The question here is which share of Sn replaced by Pt brings the volume per atom of SnS2 (CdI2 type) to 21.76 Å³, with a tolerance of 0.20 Å³. The runs were done with r2SCAN+D3(BJ) in VASP. The set of possible settings is limited to 0, 25, 50, 75 and 100 %.

At 0 %, the first result is 22.97 Å³. Starting from an extreme setting gave a value that is too high. That leaves settings on one side only, and the next run, with 25 %, gives 21.80 Å³. The result lies within the tolerance, and the search is done after two runs.